The question is which of 14 crystals that contain arsenic reaches an effective hole mass of 0.661 mₑ, within 0.070 mₑ. Candidates are calculated one after another using RPBE in GPAW. These calculations use structures previously relaxed with PBEsol. Known band gap of the candidates, taken from earlier calculations:

```
candidate            band gap (eV)
Au6SbAsS6 (R3)               1.287
Li6AsN (P-6m2)               0.547
Si2As3PO14 (P1)              2.697
ScGaAs2 (P3m1)               0.912
Ga2InAsP2 (P3m1)             0.872
Al3InSb2As2 (Pm)             0.748
AlGa2In3As3P3 (Cm)           0.370
LiIn3As2Se2 (P-4m2)          0.537
Al5Ga2InSb2As6 (Pm)          0.729
Al5Ga2InAs6P2 (Pm)           1.369
Al2GaIn3As3P3 (Cm)           0.664
AlInAs2 (R3m)                0.719
Cd2Ag2AsPO8 (Amm2)           0.623
Au3AsS3 (R3c)                1.555
```

Among crystals that contain arsenic, a larger band gap has mostly gone with a larger effective hole mass in earlier results, so that guides which candidate to try. The search begins with AlInAs2, whose effective hole mass is 0.133 mₑ. That is below the target, so the next candidate should have a larger band gap: Au6SbAsS6, whose band gap is 1.287 eV. It gives 0.704 mₑ. The search ends here, with this crystal as the answer.